The task: find the share of O replaced by S at which CaIrO3 (Cmcm) has a density of 7.9 g/cm³, give or take 0.1 g/cm³. Calculations with SevenNet-l3i5, run in SevenNet, will answer it. Before you choose, check which settings are available. The calculations exist only for 0, 16.7, 66.7, 83.3 and 100 %.

The first calculation, at 16.7 %, gives 7.6 g/cm³.

This value is below the target, and one point alone does not show the direction to move. A second run at 83.3 % gives 5.8 g/cm³.

From the last two runs, a linear estimate puts the target at roughly 6 %. We take 0 %, the nearest available setting, and obtain 8.0 g/cm³.

That is within the tolerance of the target, so the search is finished.